## Biaxial strain in the (010) plane as a means of fixing the mean nearest-neighbour distance of FeCoNi2 (Cmmm)

Aim: to find the biaxial strain in the (010) plane at which the mean nearest-neighbour distance of FeCoNi2 (Cmmm) reaches 2.4678 Å, within 0.0020 Å. Method: PBEsol calculations in Quantum ESPRESSO. Calculations can be carried out at the following settings only: -0.5, 0, +0.5 and +1 %.

The first run is made at 0 % and gives 2.4439 Å. At this stage the result is too low, and stretching a crystal usually moves its atoms apart. Setting +0.5 % is therefore run next. It gives 2.4558 Å.

On a linear estimate the target lies at about +1.00 %. Of the settings available, +1 % is nearest. It gives 2.4681 Å. The value is within the tolerance, which ends the search after three runs.

The following table lists the runs in full, in the order in which they were done.

| strain (%) | mean nearest-neighbour distance (Å) |
|---|---|
| 0 | 2.4439 |
| 0.5 | 2.4558 |
| 1 | 2.4681 |